Worked example: the biaxial strain in the (11-20) plane at which ScAuGe (P6_3mc) reaches a given mean nearest-neighbour distance

We wish to know the biaxial strain in the (11-20) plane at which the mean nearest-neighbour distance of ScAuGe (P6_3mc) comes to 2.675 Å, give or take 0.001 Å. Calculations with PBEsol, carried out in GPAW, will settle the question. We are restricted to the settings 0, +1, +2 and +3 %, since runs are possible at these and at no others.

We begin at 0 % and obtain 2.662 Å. It is known that stretching a crystal usually moves its atoms apart. With the present result too low, that points us towards +1 %, and the calculation there gives 2.666 Å. A linear estimate from the last two runs puts the target at roughly +3.2 %. The nearest setting we can use is +3 %, and there the result is 2.675 Å. This lies within the tolerance, so we are finished after three runs.

The runs described above are listed in the table below, in the order in which they were carried out.

```
strain (%)  mean nearest-neighbour distance (Å)
0                                         2.662
1                                         2.666
3                                         2.675
```